The aim is to determine the pressure at which the volume per atom of CdS (P6_3mc) reaches 26.17 Å³ to within 0.03 Å³. The question is addressed through calculations with PBE in Quantum ESPRESSO 7.5. Runs were possible at 0, 0.5, 1 and 1.5 GPa only, and the discussion below is confined to these settings.

At 0.5 GPa, the initial calculation yields a value of 25.92 Å³. At 0 GPa, the calculation gives 26.16 Å³. This setting was selected because the preceding value was too low and because pressure lowers the volume per atom. The result agrees with the target of 26.17 Å³ to within the tolerance, so no further runs are required.